**Screening crystals of space group I-42d for a target band gap**

I looked for a band gap of 1.67 eV, within 0.10 eV, among 13 crystals of space group I-42d. Each candidate was calculated in turn, using r2SCAN in VASP 6.6.1. The table lists the volume per atom of every candidate. These values come from earlier calculations.

```
candidate  volume per atom (Å³)
CdPbP2                    27.07
ZnSnP2                    22.57
Sc2SnTe                   35.94
SiGe2Sn                   24.64
InAlN2                    12.73
BeSiAs2                   18.97
ScCuSe2                   24.27
ZnSnAs2                   25.29
CdGeN2                    13.13
MgZnO2                    11.82
ZnSnSb2                   31.56
CdGeP2                    22.47
LiAlSe2                   23.18
```

Earlier results help here. For crystals of space group I-42d, those with a larger volume per atom mostly show a smaller band gap. So the volume per atom guides the search.

I started with SiGe2Sn, which gave 0.67 eV. That is too low, so I picked a crystal with a smaller volume per atom: CdGeN2, at 13.13 Å³. It gave 1.21 eV. Too low. Next was MgZnO2, with a smaller volume per atom of 11.82 Å³. The result was 2.57 eV. That is too high, so I picked a crystal with a larger volume per atom: InAlN2, at 12.73 Å³. It gave 1.84 eV. The search came up empty after four runs. For a target of 1.67 eV, the results and the search rule say the volume per atom should lie between 12.73 Å³ and 13.13 Å³. No untried candidate does. InAlN2 was the closest, at 1.84 eV.